**A crystal with a chosen band gap among crystals that contain gallium**

Task: among 10 crystals that contain gallium, find one with a band gap of 0.68 eV, within 0.03 eV. Method: RPBE. Program: GPAW 26.7.0. One candidate per run. The structures used here come from a relaxation with PBE. That step came first. Known mean atomic mass of the candidates:

| candidate | mean atomic mass (u) |
|---|---|
| GaAs (zinc blende) | 72 |
| GaInAs2 (P-4m2) | 84 |
| GaInP2 (R3m) | 62 |
| AlGaIn2Se6 (R3) | 80 |
| AlGa2As3 (P6_3mc) | 65 |
| Ga5In3Sb8 (P3m1) | 104 |
| Ga3SbN2 (P3m1) | 60 |
| AlGa3O6 (Cm) | 33 |
| Ga2In4As3P3 (Cm) | 76 |
| ScGa2BP4 (Pm) | 40 |

Among crystals that contain gallium, a higher mean atomic mass mostly goes with a smaller band gap, according to earlier results. We use this to choose the next candidate.

1. Start with GaAs. The run gives 0.33 eV.
2. The last result is too low, so the search moves to a lower mean atomic mass. GaInP2 (62 u) gives 0.67 eV.

It meets the target of 0.68 eV within the tolerance. The search stops after two runs.